**Which of the crystals that contain lithium has the wanted minimum direct gap**

Among 11 crystals that contain lithium, I looked for one with a minimum direct gap of 2.2 eV to within 0.1 eV, running r2SCAN in VASP on one candidate after the other.

Here is the mean nearest-neighbour distance of each candidate, taken from earlier calculations:

```
candidate   structure  mean nearest-neighbour distance (Å)
Li2HfTeO6          R3                                1.944
LiInSi2O6        C2/c                                1.705
LiNbO3           C2/c                                1.936
Ba2LiReO6       Fm-3m                                2.116
Li2AgPSe4       I-42m                                2.352
LiGaTe2        I4/mcm                                2.829
LiTlO2       I4_1/amd                                2.257
Li7VO6             R3                                1.884
LiAg7O4          R-3m                                1.995
BaLi2Ta2O7     I4/mmm                                2.047
LiTa2AgO6        Cmmm                                2.079
```

Among crystals that contain lithium, a larger mean nearest-neighbour distance has mostly gone with a smaller minimum direct gap in earlier results, so the next candidate is chosen accordingly.

1. Starting with LiNbO3, the calculated minimum direct gap is 4.1 eV.
2. The last result lies above the target. Going to a larger mean nearest-neighbour distance, the choice is Li2AgPSe4 with 2.352 Å, giving 2.0 eV.
3. From the last two results, the linear estimate is a mean nearest-neighbour distance of about 2.312 Å. Among those left, LiTlO2 is nearest with 2.257 Å. It gives 1.7 eV.
4. This run on LiTlO2 did not follow the expected trend, so the mean nearest-neighbour distance is not the only thing that counts. The search continues. To bring the value up, the next candidate has a smaller mean nearest-neighbour distance: Ba2LiReO6 (2.116 Å). The result is 2.2 eV.

That matches the target within the tolerance, so the search stops with this crystal.